### Adjusting pressure to set the maximum zone-centre phonon frequency without LO shift of LiBr (wurtzite)

Target: a maximum zone-centre phonon frequency without LO shift of 361.88 cm⁻¹ (tolerance 3.00 cm⁻¹) for LiBr (wurtzite), adjusted through the pressure. Method: PBEsol, Quantum ESPRESSO 7.5. Within this data set, the setting takes the values 0, 1.5, 3 and 4.5 GPa only.

The initial calculation at 0 GPa yields 336.57 cm⁻¹. An end setting was used first and its value is too low. Only one side is left to search, and 3 GPa comes next, with 382.61 cm⁻¹. A straight line through the last two runs reaches the target at about 1.6 GPa. The nearest available setting is 1.5 GPa, which gives 362.09 cm⁻¹. This is within the tolerance, and the search ends after three runs.